Finding among crystals of space group P3m1 a crystal with a target minimum direct gap

Out of 9 crystals of space group P3m1, the aim was to find one with a minimum direct gap of 3.071 eV, allowing 0.100 eV. Candidates were calculated one after another with rev-vdW-DF2 in Quantum ESPRESSO. All crystal structures had been relaxed beforehand with PBE.

For every candidate, the mean atomic mass had been known beforehand. The table below gave it.

```
candidate	mean atomic mass (u)
Ga3AlN4	37
LuScO3	54
Mg3Se2S	44
LuYO3	62
B2PN	17
SiC	20
Mg4TeSeS2	46
Zn5CdO6	45
LuAlO3	50
```

Among crystals of space group P3m1, earlier results showed that the minimum direct gap was mostly larger where the mean atomic mass was higher. The search followed this trend.

We began with LuYO3 and obtained 4.277 eV.

Since the last result was too high, a candidate with a lower mean atomic mass was taken. For LuAlO3 (50 u), 3.074 eV was obtained.

With the value inside the tolerance around the target of 3.071 eV, this crystal was the answer, found after two runs.